**Screening crystals that contain antimony for a prescribed band gap**

We search 11 crystals that contain antimony for a band gap of 0.83 eV, allowing a tolerance of 0.05 eV. Each candidate is treated individually with VASP 6.6.1 at the mBJ level. The crystal structures were relaxed beforehand with r2SCAN.

The candidates and their known mean atomic mass are listed as follows.

| candidate | structure | mean atomic mass (u) |
|---|---|---|
| Li2BiSbTe4 | Pmma | 106.9 |
| AlIn2Sb3 | Imm2 | 103.7 |
| NbSbTe4 | Imma | 120.8 |
| GeSb2Se4 | I-4m2 | 90.3 |
| In4SbAsP2 | Pm | 89.7 |
| RuSb2 | Pnnm | 114.9 |
| Al4Sb3P | Pmm2 | 63.0 |
| GaSb | zinc blende | 95.7 |
| Al8In2Sb5P5 | Cm | 60.5 |
| Li3Sb | I4/mmm | 35.6 |
| Al2GaSb3 | Cc | 81.5 |

As earlier results for crystals that contain antimony show, candidates whose mean atomic mass is higher usually have a band gap that is smaller. The search is steered by this trend.

The search starts with NbSbTe4, which gives 0.00 eV.

The value lies below the target. The next candidate, Al2GaSb3, has a lower mean atomic mass of 81.5 u and gives 1.23 eV.

From a straight line through the last two results, a mean atomic mass of about 94.3 u is expected to meet the target. The remaining candidate nearest to this is GaSb, at 95.7 u, giving 0.81 eV.

With this result, the desired crystal has been found after three runs in total.